Calculations with PBE0 in the unnamed code were run for GaS (single layer) to find the biaxial strain in its plane giving a minimum direct gap of 3.328 eV, within 0.040 eV. The crystal structures had been relaxed beforehand with PBE. Only the settings 0, +1.2, +2.4 and +3.6 % were accessible to the calculations.

The first run, at 0 %, gave 3.958 eV. The opening run sat at one end of the range of settings, and its result was too high. That left settings on one side only, and the run at +2.4 % that followed gave 3.342 eV. This met the requirement, and no further runs were made.